For W3MoTe4Se4 (Pm), I look for the share of Te replaced by S that brings the effective hole mass to 0.91 mₑ, with a tolerance of 0.01 mₑ. Each run is a PBE+D3(BJ) calculation in VASP 6.6.1. I can only run the calculation at the following settings: 0, 25, 50 and 75 %.

A run at 25 % comes first, and it yields 1.12 mₑ.

Since the result lies above the target and one run says nothing about the direction, I add a run at 0 %, which gives 1.17 mₑ.

The last step went the wrong way, so I try 50 %, on the other side. It gives 0.91 mₑ.

This is within the tolerance, so the search ends here.

For reference, here are all the runs from this section, in the order I carried them out.

| share replaced (%) | hole mass (mₑ) |
|---|---|
| 25 | 1.12 |
| 0 | 1.17 |
| 50 | 0.91 |